A screen of crystals of three elements by band gap

The question is which of 9 crystals of three elements has a band gap of 1.573 eV, within 0.070 eV. The band gap is calculated with PBE+D3(BJ)+SOC in GPAW 26.7.0, one candidate at a time. The calculations rest on structures relaxed earlier with PBE. The table gives the known mean atomic mass of every candidate.

| candidate | structure | mean atomic mass (u) |
|---|---|---|
| Ga2CS | R3m | 46 |
| InAuSe2 | P3m1 | 117 |
| GaAuSe2 | P3m1 | 106 |
| AlAgS2 | I-42d | 50 |
| AlAuSe2 | P3m1 | 95 |
| Ga2AsP | P-4m2 | 61 |
| AlGa2P3 | P3m1 | 43 |
| GaAlP2 | R3m | 40 |
| Cu8SbAs3 | Amm2 | 71 |

The choice is guided by earlier results for crystals of three elements: in these, a higher mean atomic mass mostly comes with a smaller band gap.

1. The search opens with AlAuSe2, at 0.000 eV.
2. Since the result falls short of the target, the next choice is GaAlP2, whose mean atomic mass of 40 u is lower. It yields 1.604 eV.

This crystal meets the target of 1.573 eV, so the search ends after two runs.